Searching crystals that contain cadmium for a chosen mean nearest-neighbour distance

Among 10 crystals that contain cadmium, we search for one whose mean nearest-neighbour distance equals 2.5213 Å to within 0.0400 Å. Each candidate is calculated in turn with LDA in VASP.

The following table gives the mean atomic mass, already available for all candidates.

```
candidate         structure  mean atomic mass (u)
CdAg                 P4/mmm                 110.1
Mg4ZnCdSe6             P3m1                  62.4
MgZn2CdO4                Pm                  41.4
MgCd2O3                  Cm                  49.5
HgCdSe2                 R3m                 117.7
Cs2Cd2Sb2SeS5            Cm                  81.1
In2Cd          antifluorite                 114.0
Cd2TeSe                P3m1                 107.8
MgAlGa3CdO8             R3m                  35.8
MgCdO2               P4/nmm                  42.2
```

The choice of candidates is guided by earlier results for crystals that contain cadmium, in which a higher mean atomic mass usually came with a larger mean nearest-neighbour distance. Starting with MgCd2O3, we obtain a mean nearest-neighbour distance of 2.0400 Å. This is too low, so a crystal with a higher mean atomic mass is chosen next: Cs2Cd2Sb2SeS5, with a mean atomic mass of 81.1 u. It gives 2.6738 Å. Being above the target, this result leads us to Mg4ZnCdSe6, which has a lower mean atomic mass of 62.4 u. The calculation returns 2.5181 Å. This crystal is therefore the one being looked for, and the search stops.